Here the question is which of 10 crystals that contain selenium reaches a band gap of 4.2 eV, give or take 0.1 eV. The band gap is computed for one candidate at a time, with revPBE in PySCF. All calculations start from structures previously relaxed with PBE. For all candidates, the mean atomic mass is known in advance:

```
candidate   structure  mean atomic mass (u)
Zn2Pb2Se3S         Pm                 101.8
NbAu3Se3S         R3m                 119.1
EuSe        rock salt                 115.5
Cd2BiAsSe6       P31m                  98.3
Cd4SeS3          Pmm2                  78.1
Cd2SeS           P3m1                  84.0
CaSeO3           Pnma                  33.4
Cd3SeS2          P3m1                  80.1
Hg2Pb2Se3S         Pm                 135.6
Cd2Pb2Se3S         Pm                 113.5
```

Among crystals that contain selenium, a higher mean atomic mass has mostly gone with a smaller band gap in earlier results. This guides which candidate to try next.

First, NbAu3Se3S is calculated, with a result of 0.5 eV. Since the result is below the target, the next candidate should have a lower mean atomic mass. We choose CaSeO3 (33.4 u), which gives 4.2 eV. That is within the tolerance, so the search ends with this crystal.